**Screening crystals that contain indium for a target density of states near the Fermi level**

Task: find which of 14 crystals that contain indium has a density of states near the Fermi level of 0.461 states/eV per atom, within 0.020 states/eV per atom. The density of states near the Fermi level is calculated for one candidate at a time with AM05 in SIESTA. Structure relaxation was done separately, with PBE.

Known mean atomic mass for all candidates:

| candidate | structure | mean atomic mass (u) |
|---|---|---|
| In4Cu | I4/mmm | 105 |
| YInB2N4 | Pmm2 | 35 |
| In2TeSe | P4/mmm | 109 |
| MnInPt | P6_3/mmc | 122 |
| YInAs2N4 | P-4m2 | 51 |
| In2Sb3 | P-3m1 | 119 |
| GaIn5Pt3 | I-4m2 | 137 |
| InPd5As | P4/mmm | 103 |
| MgIn5 | P-62m | 100 |
| InMo6As | Pm-3 | 96 |
| Lu6InAu | Pm-3 | 170 |
| YInSb2N4 | Pmm2 | 63 |
| In2Au6PdBi | P3m1 | 173 |
| La4InSi4Sn | P4/m | 90 |

Earlier results for crystals that contain indium indicate that those with a higher mean atomic mass mostly have a higher density of states near the Fermi level, and the search uses this.

1. The first candidate is In4Cu, with a density of states near the Fermi level of 0.396 states/eV per atom.
2. Since the value is too low, the next candidate is In2Sb3, whose mean atomic mass is higher (119 u). Result: 0.463 states/eV per atom.

This crystal is the one sought, and the search ends.